We search among 10 crystals of space group I4/mmm that contain fluorine for one with a minimum direct gap of 3.14 eV within 0.10 eV, computing one candidate after the other with r2SCAN in GPAW 26.7.0. We start from the formation energy of the candidates, which earlier calculations provide and the following table shows.

```
candidate   formation energy (eV/atom)
Cd4CF4                          -1.389
Ag5Br4F                         -0.606
Na3ScCl4F2                      -2.533
ScAg3Cl4F2                      -1.604
Na3ScI4F2                       -2.113
K2MgF4                          -3.389
Na3ScBr4F2                      -2.361
In2CdF4                         -1.970
Ag5Cl4F                         -0.688
Ag5I4F                          -0.461
```

We let earlier results guide the choice: for crystals of space group I4/mmm that contain fluorine, the minimum direct gap is mostly smaller where the formation energy is higher.

1. The first candidate is In2CdF4, and its minimum direct gap comes out as 2.91 eV.
2. Too low, so we turn to a lower formation energy and pick Na3ScI4F2 (-2.113 eV/atom). The result is 3.09 eV.

This meets the target 3.14 eV, so this crystal is the one we look for. The search ends after two runs.